Target band gap for SrBi2O6 (P-31m), varying the pressure

Target: a band gap of 1.244 eV for SrBi2O6 (P-31m), within 0.008 eV, to be reached by adjusting the pressure. Runs use PBEsol in GPAW. Relaxation was done separately, with r2SCAN, ahead of these calculations. Calculations are available at 0, 3, 6, 9 and 12 GPa and at no other settings.

First run at 6 GPa gives 1.351 eV. The result lies above the target, so a second run at 9 GPa is needed to find the direction. It gives 1.381 eV. The last step went the wrong way, so the next run is at 3 GPa, on the other side. It gives 1.306 eV. By a straight line through the last two points, the target lies at about -2.0 GPa. The run at 0 GPa, the closest setting available, gives 1.245 eV. The search ends with this run, as the result lies within the tolerance.